The question is at which pressure the density of GaInO3 (I4/mcm) reaches 7.35 g/cm³, within 0.03 g/cm³. We answer it with PBE calculations in Quantum ESPRESSO. Runs exist for 0, 3, 6, 9 and 12 GPa. Those are the only settings we can pick from.

Starting at 0 GPa, the result is 6.85 g/cm³. The value so far is too low. We know that pressure raises the density, so the next setting should lie on the side that corrects this. That points to 3 GPa, which gives 7.00 g/cm³. Using a straight line through the two latest runs, we'd expect the target at about 10.0 GPa. We run the nearest setting, 9 GPa, and get 7.25 g/cm³. If we draw a straight line through the last two runs, it reaches the target at about 11.4 GPa. The nearest setting we can use is 12 GPa, and that gives 7.37 g/cm³. This is close enough to the target of 7.35 g/cm³, and we can stop.